Selection of a crystal with a required elastic constant C12 from crystals of space group P3m1

The question addressed here is which of 9 crystals of space group P3m1 reaches an elastic constant C12 of 219.7 GPa, with a tolerance of 6.0 GPa. It is answered by calculating the elastic constant C12 with PBEsol in the unnamed plane-wave code, candidate by candidate. Earlier calculations provide the mean nearest-neighbour distance for every candidate, as given in the following table.

| candidate | mean nearest-neighbour distance (Å) |
|---|---|
| Si7Sn5 | 2.508 |
| Al3CoNiRu | 2.474 |
| NbVBC | 1.969 |
| Y3Sc2InAs6 | 2.785 |
| GaAuPdSn | 2.650 |
| Y3Sc2InP6 | 2.709 |
| AlCuPt | 2.544 |
| Ta2Nb2CN3 | 2.182 |
| FeCoNi | 2.459 |

Previous results for crystals of space group P3m1 suggest that the elastic constant C12 is mostly lower when the mean nearest-neighbour distance is larger, and the candidates are chosen accordingly.

The search begins with FeCoNi, for which the calculated elastic constant C12 is 168.2 GPa.

With the value too low, Ta2Nb2CN3 is chosen next for its smaller mean nearest-neighbour distance of 2.182 Å. The calculation returns 220.9 GPa.

The result is within the tolerance, and the search ends with this crystal.